At which strain along [001] under uniaxial stress does the uniaxial stress of AlCoAg (I4mm) come to −1.28 GPa, within 0.10 GPa? We answered this with PET-OMAD-S calculations in UPET. Only -1.6, -0.8, +0.8 and +1.6 % are available as settings for the runs.

At +1.6 %, the result is 1.08 GPa.

The current result is too high. Because more stretching needs more tensile stress, the search moved to −0.8 %, which gave −0.71 GPa.

A straight line through the last two runs reaches the target at about −1.56 %. The nearest available setting is −1.6 %, which gives −1.32 GPa.

This is within the tolerance, and the search ends.